Finding the strain along [100] under uniaxial stress that gives Fe3Co3Ni4Pd2 (Cm) its target mean nearest-neighbour distance

We want the strain along [100] under uniaxial stress at which the mean nearest-neighbour distance of Fe3Co3Ni4Pd2 (Cm) comes to 2.5006 Å, give or take 0.0010 Å. Calculations with EAM in LAMMPS 22 Jul 2025 should tell us. The settings available for runs are 0, +1.2, +2.4 and +3.6 %, and only those.

Starting point: 0 %, which gives 2.5300 Å. Too high at the very first setting, which was already at the edge of the range. So the search can only continue on one side, and +2.4 % is the next stop. It returns 2.5128 Å.

A linear estimate from the last two points puts the target near +4.1 %, so we run the closest setting, +3.6 %, and get 2.5003 Å. That is inside the tolerance, so the search stops here after three runs.